Goal: among 16 crystals of three elements, find one whose longitudinal speed of sound is 7.048 km/s, allowing 0.200 km/s either way. We run r2SCAN+SOC in the unnamed plane-wave code for one candidate at a time.

For each candidate the mean atomic mass is already available:

```
candidate     structure  mean atomic mass (u)
Y2InPb5          I4/mmm                166.08
Ga4PN3            P-43m                 43.99
ZnHg2Te3             C2                141.56
TiSiO4               C2                 23.32
Y2Al5In          I4/mmm                 53.44
AlIn2Sb3          P-3m1                103.65
PdRuSi2          P4/mmm                 65.91
Ga7Sb3As4            R3                 82.36
Cs2SnBr6          Fm-3m                 95.99
Ga3In2As5            C2                 81.34
Sr3BiN            Pm-3m                 97.17
Sr3BiP            Pm-3m                100.56
NbRuSb     half-Heusler                105.25
Al4PN3            P-43m                 22.62
Ga7Sb3P4             R3                 69.80
TaRuSb     half-Heusler                134.59
```

To choose among the candidates, we lean on earlier results for crystals of three elements. In those, a higher mean atomic mass mostly came with a lower longitudinal speed of sound.

1. We start with Al4PN3, which gives 9.878 km/s.
2. That is too high, so we pick a crystal with a higher mean atomic mass next: Ga3In2As5, whose mean atomic mass is 81.34 u. It gives 4.650 km/s.
3. Drawing a straight line through the last two points, the target should be near a mean atomic mass of 54.41 u. We take Y2Al5In (53.44 u), the nearest one left, and get 6.082 km/s.
4. A linear estimate from the last two results points to a mean atomic mass of roughly 34.62 u. The closest remaining candidate is Ga4PN3, at 43.99 u, which gives 7.052 km/s.

The result falls inside the tolerance, so this crystal is the one we were after.